### Search over strain along [110] under uniaxial stress for a target minimum optical phonon frequency in SrB6 (Pm-3m)

At which strain along [110] under uniaxial stress does the minimum optical phonon frequency of SrB6 (Pm-3m) reach 159 cm⁻¹, within 1 cm⁻¹? Calculations with r2SCAN in GPAW 26.7.0 answer this. At settings other than -2.25, -1.5, -0.75 and 0 %, no runs can be done.

With 0 % as the starting point, the value is 172 cm⁻¹. With the first run at a limit of the range and its value too high, the remaining choices all lie on one side. The run at −1.5 % yields 163 cm⁻¹.

Drawing a straight line through the last two points puts the target near −2.17 %, so −2.25 % comes next and gives 159 cm⁻¹. The target of 159 cm⁻¹ is met within the tolerance, and the search is complete after three runs.

Below, the runs appear in the sequence in which they were carried out.

```
strain (%),min. optical phonon at Γ (cm⁻¹)
0,172
-1.5,163
-2.25,159
```